The search covers 11 crystals that contain tellurium and seeks a density of 5.98 g/cm³, within 0.10 g/cm³. The density of each candidate is calculated separately with rev-vdW-DF2 in VASP.

The candidates and their known mean atomic mass are listed in the table below.

| candidate | structure | mean atomic mass (u) |
|---|---|---|
| Sn4Te7S | Pm | 116.67 |
| Re2W2Te5S3 | Pm | 122.86 |
| W2Mo2TeSe7 | Pm | 103.33 |
| HfTaSnTe6 | P3m1 | 138.19 |
| Ga3In5Te8 | P3m1 | 112.75 |
| MoTeSe | P3m1 | 100.84 |
| Bi4Te3SeS2 | Cm | 136.18 |
| TiMoTe2S2 | P-6m2 | 77.19 |
| Cd2TeSe | P4/nmm | 107.85 |
| PtTeSe | P-3m1 | 133.88 |
| SnTeS | P3m1 | 92.79 |

The choice of candidates is guided by earlier results for crystals that contain tellurium, in which a higher mean atomic mass mostly coincides with a higher density.

For Re2W2Te5S3, the first candidate, the calculation gives 9.01 g/cm³. Because the result is too high, TiMoTe2S2 is calculated next. Its mean atomic mass of 77.19 u is lower, and it yields 5.97 g/cm³. This crystal fulfils the condition, which concludes the search.